## Identification among crystals of the CsCl type that contain yttrium of a crystal with a given density of states near the Fermi level

Which of 8 crystals of the CsCl type that contain yttrium has a density of states near the Fermi level of 1.67 states/eV per atom, to within 0.04 states/eV per atom? Candidates are calculated one after another with PBE in CP2K.

The table below shows the volume per atom of each candidate, as obtained in earlier calculations.

| candidate | volume per atom (Å³) |
|---|---|
| YCu | 21.21 |
| YAu | 23.41 |
| YMg | 28.11 |
| YRh | 20.27 |
| YZn | 23.06 |
| CaY | 35.94 |
| YTl | 27.50 |
| YNb | 23.61 |

Previous results for crystals of the CsCl type that contain yttrium suggest that the density of states near the Fermi level is mostly higher when the volume per atom is larger, and the candidates are chosen accordingly.

The initial calculation, for YRh, returns 0.54 states/eV per atom. Too low. The search turns to YTl, whose volume per atom of 27.50 Å³ is larger, and finds 0.72 states/eV per atom. This lies below the target. With its larger volume per atom of 35.94 Å³, CaY is calculated next and gives 1.65 states/eV per atom. This lies within the tolerance around the target of 1.67 states/eV per atom, so this crystal is the one sought. The search required three runs.